# Finding the pressure that gives Pd3Ir (P-6m2) a chosen mean nearest-neighbour distance

Which pressure gives Pd3Ir (P-6m2) a mean nearest-neighbour distance of 2.701 Å, within 0.001 Å? Runs with LDA in VASP 6.6.1 settle it. Calculations can be done at 0, 2, 4 and 6 GPa and at no other setting.

The search starts at 6 GPa, with a result of 2.684 Å. The value so far is too low. Since pressure usually brings the atoms closer together, the next setting is 2 GPa. It gives 2.695 Å. By a straight line through the last two points, the target lies at about −0.2 GPa. 0 GPa is the nearest setting and gives 2.701 Å. The result lies within the tolerance, so no further run is needed.